Target: a volume per atom of 16.39 Å³ for Zr4HfTi3Si8 (Pm), within 0.04 Å³, reached by adjusting the biaxial strain in the (001) plane. Method: PBE, in VASP 6.6.1. Within this protocol, a run can be made at each of -1.5, -0.75, 0, +0.75 and +1.5 %, and at no setting outside this list.

Starting at 0 %, the result is 16.65 Å³.

Because stretching a crystal usually gives it more volume, a result that is too high tells us which side to search next. The protocol takes -0.75 % and obtains 16.47 Å³.

The direction was right and the step too short, so -1.5 % is tried next and yields 16.28 Å³.

Settings -1.5 % and -0.75 % are adjacent, and their results enclose the target of 16.39 Å³. Both miss it by more than the tolerance. The best available choice is -0.75 %, which gives 16.47 Å³. A straight line between the two points crosses the target near -1.07 %.

All runs of this procedure are summarised in the following table, in chronological order.

```
strain (%)  volume per atom (Å³)
0                          16.65
-0.75                      16.47
-1.5                       16.28
```